This search concerns AlInSbP (Pmm2). We want the pressure at which its density is 5.504 g/cm³, within 0.009 g/cm³. All runs use PET-OMat-S in UPET 0.3.1. You can run the calculation at 0, 0.5, 1, 1.5 and 2 GPa, but at no other setting.

The first run is at 0 GPa. It gives 5.456 g/cm³.

The current value is too low. Because pressure raises the density, the next setting is 1 GPa. This run gives 5.544 g/cm³.

We draw a straight line through the last two results. It meets the target at about 0.55 GPa. We run at 0.5 GPa, the closest setting we have, and get 5.501 g/cm³.

This is within the tolerance, so the search ends.